We determine the biaxial strain in the (001) plane at which the mean nearest-neighbour distance of Nb5V2C3N4 (Imm2) reaches 2.146 Å to within 0.002 Å, using PBEsol calculations in Quantum ESPRESSO. The search is restricted to the discrete settings -2.4, -1.2, 0, +1.2 and +2.4 %.

At 0 %, the first run returns 2.124 Å.

The present value is too low. Because stretching a crystal usually moves its atoms apart, the appropriate next setting is +2.4 %, and this yields 2.145 Å.

The target is reproduced within the tolerance, and the search terminates at this point.